The aim is to find the pressure that brings the volume per atom of InN (zinc blende) to 15.13 Å³, within 0.07 Å³. We answer this with r2SCAN in VASP 6.6.1. The available settings are limited to 0, 5, 10 and 15 GPa.

The first run, at 15 GPa, gives 14.34 Å³.

So far the result is too low. From physics, pressure lowers the volume per atom. This points to 10 GPa, and the run gives 14.72 Å³.

A straight line through the last two runs reaches the target at about 4.6 GPa. The nearest available setting is 5 GPa, which gives 15.15 Å³.

This lies within the tolerance of the target, and the search ends here.